Determination of the pressure at which ZrPbN2 (P3m1) attains a given volume per atom

The volume per atom of ZrPbN2 (P3m1) is to be brought to 18.34 Å³, with a tolerance of 0.10 Å³, by varying the pressure. All values are obtained from LDA calculations in CP2K. Only a limited set of settings is available for the calculations, namely 0, 1.5, 3, 4.5 and 6 GPa.

A starting value of 19.15 Å³ is obtained at 0 GPa. The next setting is fixed by the observation that pressure lowers the volume per atom. As the present value is too high, the run is made at 3 GPa. It gives 17.88 Å³.

If the last two points are joined by a straight line, the target is met at roughly 1.9 GPa. At 1.5 GPa, the nearest setting that can be used, the result is 18.38 Å³. Since this lies within the tolerance, no further run is needed.